Which of the crystals that contain molybdenum meets the minimum direct gap requirement

Goal: pick, from 11 crystals that contain molybdenum, a crystal with a minimum direct gap of 1.45 eV within 0.03 eV. The minimum direct gap comes from TASK runs in GPAW 26.7.0, one candidate at a time. The crystal structures come from an earlier relaxation with PBE+D3(BJ).

Each candidate's mean atomic mass is already known and appears below.

```
candidate	mean atomic mass (u)
WMoSe3S (P3m1)	91
WMoSe4 (P-6m2)	99
W3MoSe8 (P-6m2)	107
Mo2TeSe3 (P3m1)	93
MoTeS (R3m)	85
MoSeS (P6_3mc)	69
WMoTeSe3 (P3m1)	107
Mo2TeSe2S (P3m1)	85
MoS2 (R3m)	53
WMoSe2S2 (P3m1)	84
MoSe2 (P6_3/mmc)	85
```

Among crystals that contain molybdenum, those with a higher mean atomic mass mostly have a smaller minimum direct gap, according to earlier results. We use this to choose the next candidate.

We start with WMoSe4, which gives 1.49 eV. That is too high, so the next candidate has a higher mean atomic mass: W3MoSe8, at 107 u. It gives 1.43 eV. The result lies within the tolerance, so this is the crystal we look for, found after two runs.